### Finding the thickness of a hydrogen-capped film with (10-10) faces that gives SiC (wurtzite) a chosen band gap

Using r2SCAN in the unnamed plane-wave code, I searched for the thickness of a hydrogen-capped film with (10-10) faces at which SiC (wurtzite) has a band gap of 2.901 eV, with a tolerance of 0.020 eV. It should be said that runs could only be carried out at 8, 10.7, 13.3 and 16 Å, and no intermediate settings were considered.

Starting at 8 Å gives a value of 3.364 eV. The first run used the setting at one end of the available range, and the value it gave was too high. This meant that only the settings on one side of it were left to try, so the next run used 13.3 Å, which gave 2.990 eV.

Moving in the same direction but further, to 16 Å, gives 2.901 eV. This lies close enough to the target of 2.901 eV, and the search was therefore stopped after three runs.

For reference, every run is summarised in the following table in the order it was performed.

| thickness (Å) | band gap (eV) |
|---|---|
| 8 | 3.364 |
| 13.3 | 2.990 |
| 16 | 2.901 |